This search covers 9 crystals that contain phosphorus and targets a band gap of 1.4 eV within 0.1 eV. The band gap is calculated for each candidate in turn, with WC in PySCF. We used structures previously relaxed at the PBEsol level.

The mean atomic mass is already known for each candidate and is listed below.

| candidate | structure | mean atomic mass (u) |
|---|---|---|
| Al4As3P | P-43m | 45.5 |
| In2AsP | P3m1 | 83.9 |
| VIn2PO8 | Amm2 | 36.6 |
| AlP | wurtzite | 29.0 |
| Ga3As2P | Cc | 65.0 |
| GdP | rock salt | 94.1 |
| Al4GaIn5As6P4 | Pm | 66.3 |
| AlP | zinc blende | 29.0 |
| Ga2B2PN3 | P3m1 | 29.3 |

We are guided by a trend from earlier results for crystals that contain phosphorus: a higher mean atomic mass mostly comes with a smaller band gap.

VIn2PO8 comes first, and its band gap is 2.7 eV. To bring the value down, the search moves to a higher mean atomic mass and takes Al4GaIn5As6P4 (66.3 u), which gives 0.5 eV. The value is too low, and Al4As3P, having a lower mean atomic mass of 45.5 u, is therefore examined. It gives 1.4 eV. With this result the crystal meets the target of 1.4 eV, and we stop after three runs.